The search covered 14 crystals that contain cadmium, and the aim was a formation energy of -0.2145 eV/atom, within 0.0200 eV/atom. The formation energy was obtained for each candidate in turn with PET-MAD-S 1.6 in UPET.

The mean atomic mass of each candidate was already known and is listed in the following table.

| candidate | structure | mean atomic mass (u) |
|---|---|---|
| Zn2Cd3HgTe6 | P1 | 119.5 |
| Zn2CdSe3 | Cc | 80.0 |
| CdSn2PbS4 | P4/mmm | 85.7 |
| CdPb4Se5 | I-4m2 | 133.6 |
| ZnCdHg4Te4S2 | P3m1 | 129.6 |
| CdHgSeS | R3m | 106.0 |
| Zn2In3CdPt2 | I4mm | 122.2 |
| Mg4Zn2CdHgS8 | Cm | 49.8 |
| Cd3Hg2Se2S3 | R3m | 99.3 |
| HgCdTe2 | R-3m | 142.1 |
| CdPbTe2 | Imma | 143.7 |
| Cd2SeS | Pm | 84.0 |
| ZnCdSe2 | Cm | 83.9 |
| MgCd5TeSe5 | Cm | 92.4 |

Among crystals that contain cadmium, a higher mean atomic mass had mostly gone with a higher formation energy in earlier results. The choice of candidates followed this trend. For Zn2CdSe3, the first candidate, the formation energy was -0.8297 eV/atom. This was too low, so a crystal with a higher mean atomic mass was taken next: HgCdTe2, whose mean atomic mass was 142.1 u. It gave -0.2342 eV/atom. With this, the crystal in question had been found, and the search concluded.